The goal is to find, among 12 crystals of space group C2/m, one with a minimum direct gap of 0.70 eV ± 0.10 eV. Each candidate is calculated with LDA in SIESTA 5.4.2.

Previous calculations provide the mean nearest-neighbour distance of every candidate, as listed below.

```
candidate  mean nearest-neighbour distance (Å)
Sc2Ge2O7                                1.8107
Hf2In2O7                                1.9773
LiZr2BiO6                               2.0076
Pb4Te3Se                                3.1149
AgBiO2                                  2.0728
AlInO3                                  1.9143
NbInO4                                  1.9378
YSc2GaN4                                2.2018
YScAl2N4                                2.0950
BiSbS3                                  2.6046
GaTe                                    2.5339
YNbO4                                   1.9605
```

The choice of candidate follows a trend seen in earlier results for crystals of space group C2/m: a larger mean nearest-neighbour distance mostly comes with a smaller minimum direct gap. Starting with Pb4Te3Se, we obtain a minimum direct gap of 0.56 eV. Since the value is too low, we choose BiSbS3, whose mean nearest-neighbour distance is smaller at 2.6046 Å. The result is 0.17 eV. This runs against the rule of thumb. The result for BiSbS3 lies further from the target, so the mean nearest-neighbour distance does not tell the whole story. Since the value is too low, we choose GaTe, whose mean nearest-neighbour distance is smaller at 2.5339 Å. The result is 0.72 eV. This crystal meets the target of 0.70 eV within tolerance, so the search stops.